Which pressure gives NaCl (rock salt) a change in volume per atom of −17.29 %, to within 0.60 %? Calculations with PET-MAD-S 1.6 in UPET 0.3.1 are used to find out. Consider only 2, 4, 6 and 8 GPa, since runs at any other setting are not possible here.

Start with 2 GPa. The result is −6.04 %.

At the outermost setting the value is too high. The remaining candidates all lie on one side, and the next is 4 GPa. This run gives −10.61 %.

A linear estimate based on the last two runs gives about 6.9 GPa. At 6 GPa, the nearest available setting, the result is −14.22 %.

Drawing a straight line through the last two results puts the target near 7.7 GPa. The closest setting available is 8 GPa. It gives −17.19 %.

The tolerance is satisfied, and the search is complete.

The following table lists each run in turn, from first to last.

| pressure (GPa) | change in volume (%) |
|---|---|
| 2 | −6.04 |
| 4 | −10.61 |
| 6 | −14.22 |
| 8 | −17.19 |